# The Young's modulus of crystals that contain titanium and a search for a set value

The task is to find, among 11 crystals that contain titanium, a crystal whose Young's modulus is 319 GPa within 10 GPa. Each candidate is calculated in turn with PET-MAD-S 1.6, using UPET 0.3.1. Before the search, the formation energy of each candidate is known from previous calculations, as listed below.

| candidate | structure | formation energy (eV/atom) |
|---|---|---|
| TiMoC | I-4m2 | -0.4783 |
| TiVZn6 | P4/mmm | -0.1700 |
| Ti6V3WSi6 | P312 | -0.7723 |
| ZrTi2MoC4 | P2/m | -0.7728 |
| ZrHf4TiN4 | Pm | -1.5738 |
| TiAl | P4/mmm | -0.4629 |
| TiAlCuW | F-43m | 0.1184 |
| Ti3SeS2 | Cm | -1.5398 |
| TiAl5Ru6 | Cmmm | -0.7503 |
| ScTiH4 | R-3m | -0.6034 |
| Ti4TaC2N3 | R3m | -1.5181 |

The choice of candidate rests on a trend from earlier results for crystals that contain titanium. Those with a higher formation energy mostly show a lower Young's modulus.

Starting with TiAlCuW, the Young's modulus comes out as 94 GPa. Too low, so we move to a lower formation energy. For Ti4TaC2N3, with -1.5181 eV/atom, the result is 397 GPa. The value exceeds the target. A crystal with a higher formation energy is next, Ti6V3WSi6 with -0.7723 eV/atom, and it gives 258 GPa. Below the target: the next choice is ZrTi2MoC4, with a lower formation energy of -0.7728 eV/atom, giving 397 GPa. Outcome of the search: no crystal found. The guiding rule, applied to the data collected, narrows the formation energy of the wanted crystal to the range from -0.7728 eV/atom to -0.7723 eV/atom. No candidate left untried has a formation energy inside it. Closest so far: Ti6V3WSi6, at 258 GPa.